Finding the strain along [001] under uniaxial stress that gives SrLi2Ta2O7 (I4/mmm) a target mean nearest-neighbour distance

At which strain along [001] under uniaxial stress does the mean nearest-neighbour distance of SrLi2Ta2O7 (I4/mmm) come to 2.0472 Å, within 0.0009 Å? To answer this, PBE calculations are run in CP2K at several settings. No run can be made at settings other than -1.5, 0, +1.5 and +3 %.

The search starts at 0 %, where the result is 2.0406 Å.

The current result is too low. Since stretching a crystal usually moves its atoms apart, the next setting is chosen on the side that corrects this, which is +3 %. It gives 2.0491 Å.

The target lies between the results at 0 % and +3 %, so the next run is at +1.5 %, between the two. It gives 2.0447 Å.

Since +1.5 % and +3 % are neighbours among the available settings and their results bracket 2.0472 Å without either being within the tolerance, no setting satisfies the search. The best available is +3 %, at 2.0491 Å. Linear interpolation gives about +2.4 % for the target.

Each run mentioned above is summarised in the table that follows, in the order it was made.

\begin{tabular}{lr}
\hline
strain (\%) & mean nearest-neighbour distance (Å) \\
\hline
0 & 2.0406 \\
3 & 2.0491 \\
1.5 & 2.0447 \\
\hline
\end{tabular}